We set out to find which strain along [0001] under uniaxial stress gives SiO2 (P3_121) a c-axis lattice thermal conductivity at 300 K of 6.75 W/(m K), within 0.10 W/(m K), by calculating with PBEsol in VASP. The choice is limited, as the calculations can be carried out only at 0, +1.2, +2.4 and +3.6 %.

Starting at +2.4 %, we obtain 5.79 W/(m K).

So far the value is too low, and with a single run there is no telling which direction helps. At +3.6 %, the second run gives 5.34 W/(m K).

If the last two results are joined by a straight line, the target lies at about -0.2 %. The nearest setting available, 0 %, gives 6.99 W/(m K).

The target lies between the results at 0 % and +2.4 %, so the next run is at +1.2 %, between the two. It gives 6.44 W/(m K).

The search ends without a match. The target of 6.75 W/(m K) lies between the results for 0 % and +1.2 %, which are neighbouring settings, but neither comes within the tolerance. The closer of the two is 0 %, at 6.99 W/(m K), and a straight line between the two results would reach the target at about +0.5 %.

For reference, all the runs are gathered in the table that follows, in the order they were made.

| strain (%) | c-axis lattice thermal conductivity at 300 K (W/(m K)) |
|---|---|
| 2.4 | 5.79 |
| 3.6 | 5.34 |
| 0 | 6.99 |
| 1.2 | 6.44 |